Which of 13 crystals of space group F-43m has a volume per atom of 8.2 Å³, within 0.5 Å³? We calculate the volume per atom for one candidate at a time, with MACE-MPA-0+D3(BJ) in MACE 0.3.16.

Each candidate's mean atomic mass is known in advance. It is listed below.

```
candidate   mean atomic mass (u)
CaMgFeH6                    14.0
BaSrHfTiO6                  54.7
CdHgS2                      94.3
BaHfTiSnO6                  57.8
TiSiO4                      23.3
MgZnFeH6                    16.8
Cu8SeO3                     52.9
CaTaNbO6                    45.5
BaCaHfTiO6                  50.0
MgZnGa4O8                   35.5
BaNaZrBiO6                  55.7
MgZnAl4O8                   23.3
BaMgHfTiO6                  48.4
```

The mean atomic mass helps us here. In earlier results for crystals of space group F-43m, crystals with a higher mean atomic mass mostly also had a larger volume per atom.

First we calculate MgZnGa4O8. Its volume per atom is 10.6 Å³. The result is too high. A crystal with a lower mean atomic mass should help. We choose TiSiO4, at 23.3 u, and get 20.7 Å³. This goes against our guide. The result for TiSiO4 is further from the target. Clearly the mean atomic mass does not decide everything. The search goes on. Since that is too high, we pick CaMgFeH6, whose mean atomic mass is lower at 14.0 u. Its result is 7.9 Å³. So this is the crystal we were looking for.